## Search among crystals of space group Pmn2_1 for a chosen band gap

This entry searches 9 crystals of space group Pmn2_1 for a band gap of 1.6 eV, within 0.2 eV. Each candidate is calculated in turn with WC in ABINIT 10.8.3. The crystal structures had been relaxed with PBEsol before these calculations. The table below gives the known mean atomic mass of every candidate.

```
candidate  mean atomic mass (u)
WSiC2                        59
AlHO2                        15
ScHO2                        19
Mg2TeSe                      64
InHO2                        37
PtIrSi2                     111
NbTeO                        79
GaHO2                        26
Mg2TeS                       52
```

Within crystals of space group Pmn2_1, the band gap is mostly smaller where the mean atomic mass is higher. Earlier results show this trend. It guides which candidate comes next.

The search starts with InHO2. The result is 2.0 eV. Above the target. The search turns to Mg2TeS, whose mean atomic mass is 52 u, a higher value. Its result is 1.7 eV. This crystal is the match. The search took two runs.